We looked for a crystal with a minimum direct gap of 3.392 eV, give or take 0.100 eV, among 13 crystals of three elements. Candidates were calculated one by one with HSE06 in the unnamed code. Earlier calculations have already provided the volume per atom for all candidates. They are:

```
candidate,structure,volume per atom (Å³)
SnPb6S7,R-3m,26.29
Ga3AsN2,Cmc2_1,14.37
SrTa2O6,P-31m,14.48
Ga3As2N,I-4m2,18.41
SiPb2O4,I4/mmm,13.23
BaW2S6,C2/m,25.14
BaSrO2,P-3m1,18.61
CdCN2,R-3m,13.33
SnPb6Se7,R-3m,29.07
Cd5Te2Se3,R3m,31.45
AlAuSe2,I-42d,24.28
BaNb6O16,Amm2,13.04
Hf2N2O,I4/mmm,17.31
```

Among crystals of three elements, a larger volume per atom has mostly gone with a smaller minimum direct gap in earlier results, and the search uses that as a guide. First up is SnPb6S7. Its minimum direct gap comes out at 0.653 eV. The result is below the target, so the next candidate should have a smaller volume per atom. Hf2N2O, with 17.31 Å³, comes out at 3.387 eV. That fits, so the search stops with this crystal.